Using r2SCAN in the unnamed plane-wave code, the shear modulus is calculated for one candidate after another, in order to find which of 14 crystals that contain aluminium reaches 101.50 GPa within 3.00 GPa. For each candidate, the formation energy has already been calculated. The values are as follows.

| candidate | formation energy (eV/atom) |
|---|---|
| Al3CoNiPt (P4mm) | -0.72 |
| Al2GaInB2Sb6 (C2) | 0.12 |
| TaAlNiRu (P4mm) | -0.48 |
| Sc2AlInO6 (R3) | -3.15 |
| Al4Pt (I4/mmm) | -0.40 |
| AlCuRh (half-Heusler) | -0.12 |
| TiAl6W (P4/mmm) | -0.32 |
| TiAl2Ag (P-6m2) | -0.22 |
| AlIr (CsCl type) | -1.04 |
| TiAl2Cu (P-6m2) | -0.26 |
| TaAlPb2O6 (Fm-3m) | -2.43 |
| Al2AsP (Pmn2_1) | -0.69 |
| Li2ZnAl (F-43m) | -0.23 |
| Al3BiO6 (R3) | -2.64 |

The choice is guided by earlier results for crystals that contain aluminium: where the formation energy is higher, the shear modulus mostly takes a smaller value.

The first candidate is Al2GaInB2Sb6, whose shear modulus comes out as 36.37 GPa. The value is too low. Taking TaAlPb2O6 next, whose formation energy is -2.43 eV/atom and thus lower, gives 100.60 GPa. The result matches the target of 101.50 GPa within the tolerance, so this crystal is the one looked for, found after two runs.